We want to find the share of Pd replaced by Ir at which Pd3PtSi2Ge2 (Pm) has a volume per atom of 15.16 Å³, give or take 0.02 Å³. To do so, we run calculations with PBEsol in VASP. The calculations can only be carried out at a fixed set of settings, namely 0, 33.3, 66.7 and 100 %.

Starting at 100 %, the calculation returns 14.95 Å³. The first run already used a setting at one end of the available range, and its result came out too low. That leaves only settings on one side to try, so the next run uses 66.7 %. It gives 15.02 Å³. If the result changed in a straight line, the target would lie at about 0 %. The run at 0 %, the nearest available setting, gives 15.28 Å³. A linear estimate from the last two runs puts the target near 31 %. The nearest setting we can use is 33.3 %, and it yields 15.16 Å³. This result is within the tolerance, which brings the search to an end.